Using MACE-MPA-0 in MACE 0.3.16, runs at several settings of the strain along [010] under uniaxial stress are made until the uniaxial stress of TaNbV2O10 (Pm) lies within 0.400 GPa of -2.557 GPa. The available settings are limited to -2, -1, +1 and +2 %.

At -1 %, the first run yields -1.780 GPa. So far the value is too high. The next setting, -2 %, is chosen on the side indicated by the fact that more stretching needs more tensile stress, and it gives -3.562 GPa. The search ends without a match. Settings -2 % and -1 % are neighbours and bracket -2.557 GPa, yet both results fall outside the tolerance. The nearest result is -1.780 GPa, from -1 %, and a straight line between the two gives the target at roughly -1.4 %.